Which of 9 crystals that contain bismuth has a shear modulus of 40.1 GPa, within 2.0 GPa? The shear modulus is calculated with SevenNet-l3i5 in SevenNet 0.13.0, one candidate at a time.

The mean nearest-neighbour distance of the candidates, from earlier calculations, is as follows.

```
candidate	structure	mean nearest-neighbour distance (Å)
AlCo2Ag2Bi	P3m1	2.53
Fe2BiP	P-6m2	2.42
GaNi2Bi	Pmc2_1	2.50
Ga2InBiO6	P-3m1	2.03
Cs2Pb3Bi	R-3m	3.65
LaGa2BiO6	P4/mmm	2.11
LuYBi2O6	P3m1	2.32
In5BiSb4	R3m	2.89
Ni6BiSb5	R32	2.58
```

In crystals that contain bismuth, as earlier results show, the shear modulus is mostly lower where the mean nearest-neighbour distance is larger. This points to which candidate to take.

1. The search starts with LaGa2BiO6, which gives 84.7 GPa.
2. The value exceeds the target, which points to a crystal with a larger mean nearest-neighbour distance. Ni6BiSb5 has 2.58 Å, and its calculation gives 39.8 GPa.

No further crystals need to be checked, since this one is within the tolerance of the target.